For AlGa3O6 (Cm), the question was at which share of Ga replaced by In its band gap would equal 2.196 eV, to within 0.080 eV. Runs with PBE in Quantum ESPRESSO were made to answer it. Runs could be performed only at 0, 33.3, 66.7 and 100 %.

The search began at 33.3 %, which gave 2.047 eV. The value lay below the target, but one run did not indicate the direction of change. A second run at 0 % gave 2.459 eV. No setting met the tolerance. The neighbouring settings 0 % and 33.3 % bracketed the target of 2.196 eV, and the nearer result came from 33.3 %, at 2.047 eV. Linear interpolation between them placed the target at about 21 %.